**Volume per atom of Ni3Ag3Sn2 (Pm) as a function of biaxial strain in the (001) plane**

This search varies the biaxial strain in the (001) plane for Ni3Ag3Sn2 (Pm). The target is a volume per atom of 15.98 Å³, give or take 0.03 Å³. The calculations use WC in SIESTA 5.4.2. Runs are possible only at 0, +1.2, +2.4 and +3.6 %.

The search begins with a run at 0 %, which gives 15.61 Å³.

So far the result is too low. Since stretching a crystal usually gives it more volume, the next run uses +1.2 %. The result is 15.79 Å³.

A linear estimate from the last two runs points to about +2.5 %. We run at +2.4 %, the closest setting available. The result is 15.97 Å³.

The tolerance is met, so the search ends. It took three runs in total.

The table below lists all runs in the order they were made.

```
strain (%),volume per atom (Å³)
0,15.61
1.2,15.79
2.4,15.97
```